Which of 10 films with (11-20) faces has an electron affinity of 3.92 eV, to within 0.10 eV? We calculate the electron affinity with r2SCAN in the unnamed code, one candidate at a time. Earlier calculations give the following values of band gap for the candidates.

```
candidate         crystal structure                    film  band gap (eV)
ScInCdO4(11-20)                 R3m                   5.2 Å            1.8
Zn3Hg2S5(11-20)                 R3m                   5.9 Å            2.1
YScInN3(11-20)                 P3m1                   5.0 Å            0.7
HgZnTe2(11-20)                  R3m                   6.7 Å            1.4
KSrCO3F(11-20)                P-6m2                   5.2 Å            4.2
LuGaO3(11-20)                   R3c                   5.4 Å            3.2
Gd2O3(11-20)                      –  7 Å, Gd at the surface            2.8
Li2ClF(11-20)                  P3m1                  10.7 Å            6.3
Al8SiSnC4(11-20)                  –  7 Å, Sn at the surface            0.3
K2ZnCdBi2(11-20)              P-6m2                   9.6 Å            0.9
```

We let earlier results for films with (11-20) faces guide the choice. In those, a larger band gap mostly came with a smaller electron affinity.

The search opens with Li2ClF(11-20). Its electron affinity is 1.31 eV.

The value lies below the target. Moving to a smaller band gap, we calculate ScInCdO4(11-20), whose band gap is 1.8 eV, and get 3.73 eV.

A straight line through the last two results puts the target at a band gap of about 1.4 eV. Among the crystals left, HgZnTe2(11-20) comes nearest, with 1.4 eV, and it gives 3.90 eV.

This crystal meets the requirement, which completes the search.